**Which of the crystals that contain lanthanum has the minimum direct gap we are after?**

We have 9 crystals that contain lanthanum and want one whose minimum direct gap is 4.17 eV, give or take 0.10 eV. The minimum direct gap is calculated with VASP at the PBE0 level, one crystal at a time. These calculations start from crystal structures that had been relaxed with another method, namely PBE. The table below lists the mean atomic mass of each candidate, which is already known.

```
candidate,structure,mean atomic mass (u)
La3Si2N3O4,Immm,48.2
LaScSi2O7,C2,32.0
LaY3O6,Pm,50.2
LaYCr2O6,R3,42.8
LaYF6,P2/m,42.7
Ba2LaNbO6,Fm-3m,60.2
La2ScAlO6,R-3,44.6
La2TeO2,I4/mmm,87.5
LaScAl2O6,P-3m1,33.4
```

In earlier results for crystals that contain lanthanum, the mean atomic mass and the minimum direct gap mostly move in opposite directions, with a higher mean atomic mass going with a smaller minimum direct gap. This tells us which candidate to pick.

The first candidate is LaYF6. Its minimum direct gap comes out as 10.06 eV. Too high. Following the rule of thumb, we move to a higher mean atomic mass and try La2TeO2 (87.5 u), which gives 3.79 eV. That falls short of the target, so we choose a candidate with a lower mean atomic mass, namely LaY3O6 at 50.2 u. The calculation gives 6.22 eV. Since the value is too high, we look for a higher mean atomic mass. Ba2LaNbO6 has 60.2 u, and its result is 5.19 eV. It is worth pausing to see why we stop here. The guiding rule, together with what we have calculated, tells us that mean atomic mass ought to lie between 60.2 u and 87.5 u. When we check the remaining candidates, none of them does. The best result we obtained was for La2TeO2, at 3.79 eV, after four runs in all.